The question is which of 13 crystals of space group Cm has a transverse speed of sound of 1.686 km/s, to within 0.100 km/s. The transverse speed of sound is calculated for one candidate at a time with UPET at the PET-MAD-S 1.6 level.

The mean atomic mass is already known for every candidate and is listed in the following table.

| candidate | mean atomic mass (u) |
|---|---|
| Y5GaN6 | 49.86 |
| KLi3Tl2I3Br3 | 90.76 |
| Ca2Mg4AsN3 | 29.43 |
| HfSiC2 | 57.65 |
| Mg4Te2SeS | 57.93 |
| Cd3HgPb2Te4Se2 | 135.05 |
| Si7GeSn3C3 | 47.24 |
| Si7GeSn4 | 62.01 |
| ZnAg2SnSe3S | 83.60 |
| Si7C5 | 21.39 |
| Sc3Al2InN6 | 32.31 |
| Al5Ga3As4N4 | 43.74 |
| AlGa3In2P6 | 54.30 |

The choice is guided by earlier results for crystals of space group Cm, in which the transverse speed of sound is mostly lower where the mean atomic mass is higher. The first candidate is Mg4Te2SeS, whose transverse speed of sound comes out at 2.193 km/s. To lower the result, a candidate with a higher mean atomic mass is needed, and ZnAg2SnSe3S (83.60 u) is calculated next, giving 1.679 km/s. As the value lies within the tolerance of the target, this crystal is the one sought, found after two runs.